This section determines the pressure for which the lattice parameter a of HfSiO4 (P-3m1) is 5.511 Å within 0.002 Å. All runs use PBEsol in CP2K 2026.2. Runs are available at 0, 0.5, 1 and 2 GPa and at no intermediate or further settings.

A first run at 0 GPa results in 5.529 Å.

Because pressure usually shortens the lattice parameters, a value that is too high indicates which side to search. The next setting was 1 GPa, and the result was 5.504 Å.

Drawing a straight line through the last two points puts the target near 0.72 GPa. The run at 0.5 GPa, the nearest available setting, gives 5.516 Å.

No available setting meets the target. The neighbouring settings 0.5 GPa and 1 GPa give results on either side of 5.511 Å, both outside the tolerance. 0.5 GPa comes closest with 5.516 Å, and linear interpolation places the target at about 0.71 GPa.